You wanted to know which of the 10 crystals that contain tin has a density of 6.72 g/cm³, within 0.10 g/cm³. Since the density has to be calculated for one candidate at a time, I ran them one after another with r2SCAN in VASP. Below is a table of the candidates with their mean atomic mass, known in advance.

```
candidate        structure  mean atomic mass (u)
Si7SnC8              F-43m                 25.71
Ca2SnO4               Pbam                 37.55
CdSnO3                 R32                 55.82
Cu2SnS3                 Cm                 57.00
Nb5Ge2SnC2             R3m                 75.25
SrPtSn3               I4mm                127.77
Ge3Sn2Pb2C             R3m                110.22
Na2HgSnTe2S2          Fmm2                 85.58
SiSn3O8                 P2                 42.68
ScAuSn        half-Heusler                120.21
```

Among crystals that contain tin, a higher mean atomic mass has mostly gone with a higher density in earlier results, which helped decide which candidate to try.

The search began with Cu2SnS3, at 4.71 g/cm³. To bring the value up, the next candidate needed a higher mean atomic mass, so I took Na2HgSnTe2S2 (85.58 u), which gave 4.39 g/cm³. Na2HgSnTe2S2 did not behave as the rule of thumb suggested and moved the result away from the target. Evidently the mean atomic mass is not the whole story, and I kept going. Being too low, the result pointed to a crystal with a higher mean atomic mass. That was SrPtSn3, at 127.77 u, with a result of 8.07 g/cm³. A linear estimate from the last two results gives a mean atomic mass of roughly 112.29 u, so I took Ge3Sn2Pb2C, the nearest of those left at 110.22 u, and got 6.76 g/cm³. This is therefore the crystal the search was meant to find, reached after four runs.